The task: find the strain along [001] under uniaxial stress that gives VSnS4 (P2/m) a mean nearest-neighbour distance of 2.4120 Å, within 0.0004 Å. We calculate with PBE+D3(BJ) in VASP 6.6.1. We can run the calculation only at -1.6, -0.8, 0, +0.8 and +1.6 %.

Run one uses 0 % and yields 2.4072 Å. Here stretching a crystal usually moves its atoms apart. Our result is too low, so +0.8 % is the sensible next step. It yields 2.4095 Å. The last two runs give a linear estimate of about +1.67 %. We choose +1.6 %, the closest setting, and find 2.4120 Å. This lies within the tolerance of the target, so the search ends.